We ask at which pressure the lattice parameter a of RbCl (rock salt) reaches 6.5613 Å within 0.0200 Å, and answer this with SCAN calculations in GPAW. We compute this quantity only at 0, 1.5, 3, 4.5 and 6 GPa.

The first run, at 3 GPa, gives 6.3079 Å. So far the value is too low. The known trend that pressure usually shortens the lattice parameters points toward 1.5 GPa, and the run there produces 6.4196 Å. A straight line through the last two runs reaches the target at about −0.4 GPa. The nearest available setting, 0 GPa, gives 6.5691 Å. The result meets the tolerance, and no further runs are needed.